For GaBSbP (P3m1), we searched for the strain along [0001] under uniaxial stress that brings the elastic constant C13 to 32.4 GPa, allowing a deviation of 0.8 GPa, using PBEsol as implemented in Quantum ESPRESSO. Runs are available at -4.5, -3, -1.5 and 0 % and at no other settings.

The first run, at 0 %, gives 27.1 GPa. Because the first run was already at a limit of the range and came out too low, the remaining choices all fall on one side. −1.5 % was next in line and produced 32.5 GPa.

The result falls within the tolerance, so this setting is the one we keep. An interpolation between the runs places a value of exactly 32.4 GPa at roughly −1.47 %.